Sought: one of 15 crystals that contain gold with a density of 8.27 g/cm³, within 0.40 g/cm³. Candidates are calculated one at a time with SevenNet-l3i5 in SevenNet 0.13.0.

The candidates and their known mean atomic mass are as follows.

| candidate | mean atomic mass (u) |
|---|---|
| In2AgAu6Pd (P3m1) | 162.57 |
| Cs2AuPtO6 (Fm-3m) | 75.39 |
| Cd2AgAuBi2 (R3m) | 157.94 |
| Au4Pt (Immm) | 196.59 |
| AuPd (P4/mmm) | 151.69 |
| Ta6AuPd (Pm-3) | 173.64 |
| LuZrAu3Pt (Cm) | 175.36 |
| AuPt (WC type) | 196.03 |
| LiAu (CsCl type) | 101.95 |
| Ni2AuSn (P-6m2) | 108.27 |
| NaAu2N (P4/mmm) | 107.73 |
| NaLiSc4Au2O8 (P-1) | 45.73 |
| AuMo (CsCl type) | 146.46 |
| Zr3Cu3AuPb2 (P-62m) | 119.52 |
| CoCuAu2Sn4 (P2/m) | 123.91 |

Within crystals that contain gold, earlier results show mean atomic mass and density mostly rising together, a higher mean atomic mass with a higher density. This guides the search. The search starts with AuPd, which gives 15.05 g/cm³. This is too high, so the next candidate has a lower mean atomic mass: Cs2AuPtO6, with 75.39 u. It gives 8.04 g/cm³. This is within the tolerance, and the search stops at this crystal after two runs.